**Finding the biaxial strain in the (0001) plane at which MoSe2 (P6_3/mmc) reaches a wanted strain normal to the plane**

The task is to find the biaxial strain in the (0001) plane that brings the strain normal to the plane of MoSe2 (P6_3/mmc) to -1.199 % within 0.100 %. I use PBE+D3(BJ) in VASP for each run. Runs are only possible at -3, -1.5, +1.5 and +3 %.

I start at -1.5 %, which gives 0.651 %. The result is too high. I know that a crystal that is stretched in a plane usually gets thinner across it, so the next setting is +3 %. It gives -1.173 %. I am now within the tolerance of the target and stop after two runs.